Candidates among crystals of space group P4/mmm for a required maximum zone-centre phonon frequency without LO shift

Among 13 crystals of space group P4/mmm, the one with a maximum zone-centre phonon frequency without LO shift of 319.7 cm⁻¹, within 20.0 cm⁻¹, was sought. The maximum zone-centre phonon frequency without LO shift was calculated for one candidate at a time with MACE-MPA-0 in MACE 0.3.16.

The candidates are listed below together with their known mean atomic mass.

```
candidate   mean atomic mass (u)
MnFePt6                      160
AlCu9Pt2                      82
Mg2AgAu                       88
Sr3Hf2TaO9                    63
HfNiSi2                       73
LiInS                         51
KYZr2O6                       41
Li5MoAs2N                     33
TiPbSeO2                      73
AuPd2Sn                      132
Ge3SnTeSe3                    88
ZrHf3N4                       85
MnFe3N                        47
```

For crystals of space group P4/mmm, earlier results indicate that the maximum zone-centre phonon frequency without LO shift is mostly lower where the mean atomic mass is higher. This was taken into account when the candidates were chosen.

The first candidate is Sr3Hf2TaO9, whose maximum zone-centre phonon frequency without LO shift was calculated as 739.0 cm⁻¹.

A crystal with a higher mean atomic mass was needed after this high value, and AuPd2Sn, at 132 u, was calculated, giving 170.6 cm⁻¹.

This result is too low, so a candidate with a lower mean atomic mass was taken next: Mg2AgAu, with a mean atomic mass of 88 u. It gave 233.9 cm⁻¹.

Too low a result led to the choice of a crystal with a lower mean atomic mass, namely HfNiSi2 (73 u), which yielded 325.9 cm⁻¹.

This crystal was therefore identified as the one sought, after four runs.